### Targeting a specified volume per atom in YAl8Cu4 (I4/mmm) through control of strain along [110] under uniaxial stress

Calculations with PBE, performed in GPAW 26.7.0, are used to determine the strain along [110] under uniaxial stress at which the volume per atom of YAl8Cu4 (I4/mmm) equals 15.74 Å³ to within 0.03 Å³. Calculations are available only at the following settings: -3, -1.5, 0, +1.5 and +3 %.

Starting at 0 %, one obtains 15.45 Å³. So far the value is too low. It is known that stretching a crystal usually gives it more volume. The search therefore moves to +3 %, and the result is 15.72 Å³. This is within the tolerance around the target, and no further runs are needed. The search required two runs in total.